We want to find the shear strain between [11-20] and [1-100] at which YCuO2 (P6_3/mmc) has a band gap of 2.94 eV, to within 0.01 eV, using r2SCAN in the unnamed code. Only the settings 0, +1.2, +2.4 and +3.6 % are available for runs, so the search is limited to these.

The first run, at 0 %, gives 2.96 eV. Since the extreme setting we began with gave a value that was too high, the search could only proceed in one direction. Running +2.4 % next gave 2.91 eV.

The linear estimate from the last two runs is about +1.0 %. The closest setting we can use is +1.2 %, which yields 2.94 eV. This meets the tolerance, and the search is finished.